Goal: among 12 films with (110) faces, find one with an ionisation energy of 4.933 eV (tolerance 0.200 eV). Each candidate is calculated separately in VASP 6.6.1 at the HSE06 level. The crystal structures were relaxed beforehand with PBEsol.

Listed here: band gap for every candidate, taken from earlier calculations.

```
candidate        crystal structure                    film  band gap (eV)
KNaLi2Te2(110)                Pmma                   9.3 Å            2.8
MoSnO4(110)                 I4_1md                   4.7 Å            3.8
Ca2ZnN2(110)                I4/mmm                  10.0 Å            1.9
GeSn(110)              zinc blende         6.5 Å, H-capped            1.7
HfTiO4(110)                 I4_1md                   7.1 Å            4.2
SrTe(110)                        –  9 Å, Sr at the surface            2.5
Sc2Ga3N5(110)                    –  8 Å, Sc at the surface            1.5
Na2Mg2SbAs(110)               Pmma                   4.5 Å            1.6
Pb4TeSe2S(110)                P4mm                  15.4 Å            0.9
YVO4(110)                 I4_1/amd                  10.1 Å            4.3
Ga2BiSb(110)                     –  9 Å, Bi at the surface            0.9
AlN(110)                 rock salt                   8.6 Å            2.2
```

Among films with (110) faces, a larger band gap mostly goes with a higher ionisation energy, according to earlier results. The choice follows this.

Run 1 is Ga2BiSb(110). Result: 4.362 eV.

To bring the value up, Sc2Ga3N5(110) is chosen (band gap 1.5 eV, larger). Result: 3.449 eV.

For Sc2Ga3N5(110) the value went the wrong way. The band gap alone does not decide the outcome. To bring the value up, SrTe(110) is chosen (band gap 2.5 eV, larger). Result: 4.713 eV.

By a straight-line estimate the target lies at a band gap of about 2.7 eV. Next is KNaLi2Te2(110) (2.8 eV), the closest left: 4.798 eV.

This crystal fits the target, and the search ends after four runs.